We search 11 crystals of space group Pmmm for a density of 4.60 g/cm³, with a tolerance of 0.10 g/cm³, calculating one candidate at a time with PBEsol in GPAW 26.7.0. The mean atomic mass needs no calculation, as it is known for all candidates. It is shown in the table below.

| candidate | mean atomic mass (u) |
|---|---|
| NiS3 | 38.72 |
| Ba2LaCu3O7 | 55.09 |
| Ti2NbAl12Mo | 38.02 |
| Zr2TiTaSi4 | 65.45 |
| LiLaCdP2 | 64.04 |
| CdSn2PbTe3Se | 127.35 |
| Ti3NbGe4 | 65.88 |
| CoNiIrMo | 101.45 |
| Cd2Sn2Te3S | 109.64 |
| TiAl2W | 71.42 |
| Cs2GeSnBr3Cl3 | 80.32 |

For crystals of space group Pmmm, previous calculations suggest that the mean atomic mass and the density tend to rise together. We choose the next candidate on that basis.

We start with Ti2NbAl12Mo. Its density is calculated to be 4.10 g/cm³. This is too low, so the next candidate should have a higher mean atomic mass: NiS3, with 38.72 u. It gives 4.65 g/cm³. As this falls within the tolerance, the search ends with this crystal, after two runs in total.